Which of 13 molybdenum vacancies in crystals that contain carbon has a defect formation energy of 1.20 eV, within 0.20 eV? The defect formation energy is calculated with PET-OMat-S in UPET 0.3.1, one candidate at a time. The table lists the outward shift of the neighbours for each candidate, taken from earlier calculations.

| candidate | crystal structure | defect | mean outward shift of neighbours (Å) |
|---|---|---|---|
| CrMoC2 | P-3m1 | Mo vacancy, cell of 35 atoms | 0.01 |
| TaWMo2C4 | P3m1 | Mo vacancy (site 2 of 2), cell of 31 atoms | 0.11 |
| TiMoC2 | R-3m | Mo vacancy, cell of 27 atoms | 0.00 |
| MoC | WC type | Mo vacancy, cell of 35 atoms | 0.09 |
| HfMoC | P3m1 | Mo vacancy, cell of 26 atoms | 0.09 |
| WMoC | P3m1 | Mo vacancy, cell of 26 atoms | -0.06 |
| Ti2Mo2CN | I-4m2 | Mo vacancy, cell of 29 atoms | 0.01 |
| Hf2Mo2C3 | R3m | Mo vacancy (6-fold site), cell of 27 atoms | 0.04 |
| AlMo4P2C | P-3m1 | Mo vacancy (next to 3 C), cell of 31 atoms | -0.09 |
| WMoC2 | Pmm2 | Mo vacancy, cell of 31 atoms | 0.08 |
| TaMoC2 | P-6m2 | Mo vacancy, cell of 35 atoms | 0.17 |
| MoSi4C5 | P3m1 | Mo vacancy, cell of 39 atoms | 0.07 |
| TiMo3CN3 | P3m1 | Mo vacancy (site 2 of 3), cell of 31 atoms | 0.08 |

Earlier results for molybdenum vacancies in crystals that contain carbon link outward shift of the neighbours and defect formation energy: where the outward shift of the neighbours is larger, the defect formation energy is mostly higher. This rule guides the search. The first calculation, for the Mo vacancy in TiMo3CN3, gives 3.84 eV. Since the value is too high, the Mo vacancy in WMoC follows, with its smaller outward shift of the neighbours of -0.06 Å. The result is 2.51 eV. The result is too high. Next is the Mo vacancy in AlMo4P2C, whose outward shift of the neighbours is smaller at -0.09 Å, and it gives 0.84 eV. The results and the rule behind the search point to an outward shift of the neighbours between -0.09 Å and -0.06 Å, and none of the untried candidates lies within that range. Of the crystals computed in three runs, the Mo vacancy in AlMo4P2C came closest, at 0.84 eV.